At which share of Ni replaced by Fe does the lattice parameter a of CoNi (P4/mmm) reach 2.4299 Å, within 0.0004 Å? This is answered here by calculations with PBEsol in VASP 6.6.1. For reference, the available settings are 0, 6.25, 12.5 and 25 %, and no others.

We begin at 25 %, which gives 2.4393 Å.

A value above the target at the outermost setting leaves settings on one side only. The next, 12.5 %, yields 2.4308 Å.

Since the change was in the right direction but too small, we continue to 6.25 %, which yields 2.4287 Å.

Between 6.25 % and 12.5 %, two adjacent settings, the result passes the target of 2.4299 Å without landing within the tolerance. The nearer one is 12.5 %, which gives 2.4308 Å. A linear estimate places the target at about 9.8 %.